# Finding a crystal with a wanted Young's modulus among crystals of space group Im-3

Among 11 crystals of space group Im-3, one with a Young's modulus of 103.17 GPa, within 6.00 GPa, is sought. Candidates are calculated one at a time with PET-OMat-S in UPET 0.3.1. The table lists the mean nearest-neighbour distance for each candidate, taken from earlier calculations.

| candidate | mean nearest-neighbour distance (Å) |
|---|---|
| Ga12Mo | 2.79 |
| TaAl12 | 2.77 |
| NbAl12 | 2.77 |
| CaRu4Sb12 | 2.69 |
| TiGa12 | 2.82 |
| NaNi4Sb12 | 2.65 |
| LuFe4P12 | 2.28 |
| IrAs3 | 2.48 |
| IrBi3 | 2.75 |
| NaCo4Sb12 | 2.61 |
| IrSb3 | 2.65 |

For crystals of space group Im-3, earlier results show that the Young's modulus is mostly lower when the mean nearest-neighbour distance is larger, so the next candidate is chosen with that in mind.

The first candidate is IrSb3, and its Young's modulus comes out as 137.90 GPa. The result is too high. Next is IrBi3, whose mean nearest-neighbour distance is larger at 2.75 Å, and it gives 96.02 GPa. That lies below the target. Choosing a smaller mean nearest-neighbour distance leads to CaRu4Sb12, at 2.69 Å, which gives 101.15 GPa. This crystal meets the target within the tolerance, which ends the search.